The objective is to find, among 12 crystals of space group R-3c that contain oxygen, a crystal whose minimum direct gap is 7.2 eV within 0.1 eV. Each candidate is calculated separately with G0W0@PBE in VASP. The geometries were taken from an earlier relaxation with PBEsol. The mean atomic mass of each candidate is already known and is listed below.

| candidate | mean atomic mass (u) |
|---|---|
| LaAlO3 | 42.8 |
| Sc2O3 | 27.6 |
| LiNbO3 | 29.6 |
| AlInO3 | 38.0 |
| LiNO3 | 13.8 |
| ScBO3 | 20.8 |
| YAlO3 | 32.8 |
| LiAsO3 | 26.0 |
| AlBO3 | 17.2 |
| InBO3 | 34.7 |
| TeO3 | 43.9 |
| AgNO3 | 34.0 |

Within crystals of space group R-3c that contain oxygen, earlier results show a smaller minimum direct gap for most of those with a higher mean atomic mass. This serves as a guide in choosing among the candidates.

For AgNO3, the first candidate, the calculated minimum direct gap is 3.5 eV. Since the result falls short of the target, the next candidate should have a lower mean atomic mass. This is LiNO3 (13.8 u), which gives 7.2 eV. This is the crystal in question, and no further candidates are examined.